The question is at which pressure the volume per atom of TiPbSO2 (P4/mmm) reaches 14.730 Å³, within 0.050 Å³. Calculations with PBEsol in SIESTA 5.4.2 answer it. Calculations are available only at 0, 2.5, 5 and 7.5 GPa, so the answer must be chosen from these settings.

A first calculation at 0 GPa yields 15.119 Å³.

It is known that pressure lowers the volume per atom. The present value is too high, so the search moves to 5 GPa and obtains 14.575 Å³.

A straight line through the last two runs reaches the target near 3.6 GPa. The nearest available setting, 2.5 GPa, gives 14.832 Å³.

The target of 14.730 Å³ falls between the results for the neighbouring settings 2.5 GPa and 5 GPa, yet both miss it by more than the tolerance. The nearest result is 14.832 Å³ for 2.5 GPa. Linear interpolation places the target at about 3.5 GPa.